Among 8 crystals of space group Cmc2_1, a crystal with an estimated Vickers hardness of 6.5 GPa within 0.4 GPa is sought. The estimated Vickers hardness is obtained for one candidate after another from PET-OMat-S calculations in UPET 0.3.1. Values of the bulk modulus from earlier calculations are available for all candidates and are tabulated below.

```
candidate  bulk modulus (GPa)
Al3As2P                    71
Al2InN3                   165
Al3P2N                    107
B3P2N                     198
Al2InP3                    74
GaIn2P3                    64
Al3PN2                    142
Al2InAs3                   60
```

For crystals of space group Cmc2_1, earlier results indicate that the estimated Vickers hardness is mostly higher where the bulk modulus is higher. This trend is used to select the next candidate.

The initial candidate is Al3PN2, which gives 14.0 GPa.

The result lies above the target, so Al2InP3 is taken next because of its lower bulk modulus of 74 GPa. It gives 6.2 GPa.

This is the crystal that was sought, and the search ends.